# Screening of crystals of four elements for a target effective hole mass

Among 9 crystals of four elements, one with an effective hole mass of 1.498 mₑ (tolerance 0.050 mₑ) is sought. Each candidate is calculated in turn at the TPSS level in VASP. Values of band gap for each candidate, from earlier calculations, are listed below.

```
candidate    structure  band gap (eV)
Al2GaInSb4       I-42m            0.6
Sc2GaInO6           R3            3.3
Sc2AlGaN4          R3m            0.8
MgCdSnO3          Pmm2            0.8
Sr3Zr2SnO9      P4/mmm            2.9
ScTaSn2O6        Fm-3m            1.9
LaLuAl2O6       P4/mmm            3.2
HfTiPb2O6        Fm-3m            2.5
Bi2Sb2Te5Se         Pm            0.5
```

In earlier results for crystals of four elements, band gap and effective hole mass mostly increase together. Candidates are chosen accordingly.

First run: ScTaSn2O6, with an effective hole mass of 0.383 mₑ.

Too low. Moving to a larger band gap, the next run is Sc2GaInO6 (band gap 3.3 eV), with a result of 1.466 mₑ.

This crystal is the one sought, and the search ends.